**Searching crystals of space group P-6m2 for a target formation energy**

Among 15 crystals of space group P-6m2, one with a formation energy of -1.12 eV/atom (tolerance 0.10 eV/atom) is sought. Each candidate is calculated in turn with PBE in the unnamed plane-wave code.

Known mean atomic mass of each candidate:

```
candidate,mean atomic mass (u)
Ba3BiP,130.39
ZrTiInN,66.98
Na8MgIn3Pb4,86.34
Co4GeSn,71.18
Pt2SnBi,179.46
CoPdRu2Si2,70.61
NiCu2S3,46.99
La2ScFeO6,47.46
CaZnO2,34.36
ScAlIn2O6,39.76
HfRuN2,76.89
In6BiSb,127.46
ZnAl2PbO6,42.25
HfVN2,64.36
La3ScGe3,97.08
```

Earlier results for crystals of space group P-6m2 show that those with a higher mean atomic mass mostly have a higher formation energy. This guides the choice.

For Na8MgIn3Pb4, tried first, the formation energy comes out at -0.12 eV/atom.

Too high, hence ZnAl2PbO6, with mean atomic mass 42.25 u, which is lower. It gives -1.43 eV/atom.

A straight line through the last two results puts the target at a mean atomic mass of about 52.68 u. Nearest among those left is La2ScFeO6 (47.46 u), which gives -2.86 eV/atom.

La2ScFeO6 moves away from the target, so mean atomic mass is not the only factor. Continuing. To bring the result up, we pick a crystal with a higher mean atomic mass, namely HfRuN2 (76.89 u), and obtain -0.12 eV/atom.

By a straight line through the last two results, the target lies at a mean atomic mass of about 66.15 u, so ZrTiInN (66.98 u) is next: -1.05 eV/atom.

This is the crystal sought. The search took five runs.